We search 9 crystals of space group P4/mmm that contain iridium for a shear modulus of 100.10 GPa, with a tolerance of 1.00 GPa, calculating one candidate at a time with PET-OMAD-S in UPET. Earlier calculations give the formation energy of each candidate, as listed in the table below.

| candidate | formation energy (eV/atom) |
|---|---|
| TiAgIr2 | −0.312 |
| TaIr | −0.598 |
| AlCuIr2 | −0.348 |
| NbAlIr2 | −0.758 |
| AgIr3 | 0.181 |
| IrRu | −0.004 |
| PdIr | 0.174 |
| NbIr | −0.517 |
| Al2CuIr | −0.569 |

Among crystals of space group P4/mmm that contain iridium, a higher formation energy has mostly gone with a higher shear modulus in earlier results. This helps us decide which candidate to try. We start with NbIr. Its shear modulus is calculated to be 92.67 GPa. To bring the value up, we pick a crystal with a higher formation energy: AlCuIr2, at −0.348 eV/atom. This gives 100.06 GPa. That is within the tolerance, so the search ends here after two runs.